We want to find the share of Te replaced by Se at which BiSbTe3 (R3m) has a density of 7.09 g/cm³, within 0.02 g/cm³. To find it, we use calculations with PBE+D3(BJ), carried out in the unnamed code. Calculations are available only at the following settings: 0, 33.3, 66.7 and 100 %.

Our starting point is 0 %, which gives 7.28 g/cm³. Since the first run already sat at one end of the range of settings and its value was too high, the remaining candidates all lie on one side of it. Of these, 66.7 % comes next, and it gives 7.09 g/cm³. This lies close enough to the target, and we stop here.